# How to search crystals that contain vanadium for a target density of states at the Fermi level

Here we search among 9 crystals that contain vanadium for a density of states at the Fermi level of 0.221 states/eV per atom. A result within 0.010 states/eV per atom counts as a match. We calculate the candidates one after another with PBE in VASP. The crystal structures used here were relaxed beforehand with a different method, PBEsol.

The table below lists the mean atomic mass of each candidate, which is already known:

<table>
<tr><th>candidate</th><th>structure</th><th>mean atomic mass (u)</th></tr>
<tr><td>Ca2HfVO6</td><td>P4/mmm</td><td>40.6</td></tr>
<tr><td>VPb2BiO6</td><td>P4/mmm</td><td>77.0</td></tr>
<tr><td>Rb2VAsP</td><td>Immm</td><td>65.6</td></tr>
<tr><td>TiV3O6</td><td>R3</td><td>29.7</td></tr>
<tr><td>Ba2VBiO6</td><td>Pm</td><td>63.1</td></tr>
<tr><td>Ba2VSbO6</td><td>Pm</td><td>54.3</td></tr>
<tr><td>VPb2AsO6</td><td>P4/mmm</td><td>63.6</td></tr>
<tr><td>V2CO</td><td>R-3m</td><td>32.5</td></tr>
<tr><td>VPb2SbO6</td><td>P4/mmm</td><td>68.3</td></tr>
</table>

Among crystals that contain vanadium, a higher mean atomic mass mostly goes together with a lower density of states at the Fermi level, as earlier results show. This gives us a useful hint for choosing the next candidate.

Our first choice is V2CO, and the calculation gives 0.523 states/eV per atom.

Since the value exceeds the target, the next candidate should have a higher mean atomic mass. The calculation for Ba2VBiO6, whose mean atomic mass is 63.1 u, gives 0.225 states/eV per atom.

This lies close enough to 0.221 states/eV per atom, so the search ends with this crystal after two runs.